# Reaching a wanted density in GaInO3 (R32): a scan of the biaxial strain in the (0001) plane

Using PBEsol in VASP 6.6.1, we search for the biaxial strain in the (0001) plane that gives GaInO3 (R32) a density of 6.965 g/cm³, within 0.010 g/cm³. At settings other than -2, -1, 0, +1 and +2 %, no runs could be done.

We start at +2 %, which gives 6.741 g/cm³. Up to this point the value was too low. It is known that stretching a crystal usually lowers its density, so the search moved to +1 % and obtained 6.814 g/cm³. The last two runs give a linear estimate of about −1.1 %. The nearest setting to this is −1 %, where the result is 6.959 g/cm³. This meets the target within the tolerance, which ended the search.

The table below lists all runs described above, in the order in which they were made.

| strain (%) | density (g/cm³) |
|---|---|
| 2 | 6.741 |
| 1 | 6.814 |
| −1 | 6.959 |